## Target density among crystals of space group I4_1/amd that contain carbon

Target: a density of 6.036 g/cm³, within 0.200 g/cm³, among 8 crystals of space group I4_1/amd that contain carbon. Each candidate is calculated in turn with PBEsol in the unnamed code. Each candidate's mean atomic mass is already available, as listed below.

| candidate | mean atomic mass (u) |
|---|---|
| ZrTiC2 | 40.8 |
| TiTaC2 | 63.2 |
| TiNbC2 | 41.2 |
| ZrHfC2 | 73.4 |
| HfNbC2 | 73.9 |
| HfTiC2 | 62.6 |
| Sc2C | 34.0 |
| ZrTaC2 | 74.0 |

In crystals of space group I4_1/amd that contain carbon, earlier results link a higher mean atomic mass mostly to a higher density. This trend guides which candidate comes next. The search begins with ZrTaC2, at 10.485 g/cm³. This is too high, so a crystal with a lower mean atomic mass is next: TiNbC2, at 41.2 u. It gives 6.528 g/cm³. A straight line through the last two results puts the target at a mean atomic mass of about 37.1 u. Of those left, Sc2C comes nearest (34.0 u) and gives 3.354 g/cm³. Linear estimation from the last two results suggests a mean atomic mass near 40.1 u. Among the remaining crystals, ZrTiC2 with 40.8 u is closest and gives 5.949 g/cm³. The result meets the target of 6.036 g/cm³ within tolerance, and the search ends with this crystal after four runs.